I used PET-OMAD-S in UPET to find which of 12 crystals of space group P-6m2 reaches an elastic constant C44 of 140 GPa. The tolerance was 8 GPa, and each run covered one candidate.

Here is the mean nearest-neighbour distance of each candidate, taken from earlier calculations.

```
candidate,mean nearest-neighbour distance (Å)
Al5Hg,2.859
NbW2CN2,2.184
TaW4CN4,2.179
Lu2Sc2Si3,2.614
TiMo3N4,2.125
LiHfGa,2.633
Al3InAg4,2.796
Cd4P2Se,2.497
Mo2AsP,2.461
Pd2SnBi,2.749
TaMo2CN2,2.181
ZrHfTiN3,2.196
```

Among crystals of space group P-6m2, a larger mean nearest-neighbour distance mostly goes with a lower elastic constant C44. That is what earlier results show. It guided my choice here.

The search began with NbW2CN2. That gives 209 GPa.

Too high, so I picked Mo2AsP, whose mean nearest-neighbour distance is larger at 2.461 Å. Its result is 147 GPa.

That matches the target of 140 GPa. The search ends with this crystal, after two runs.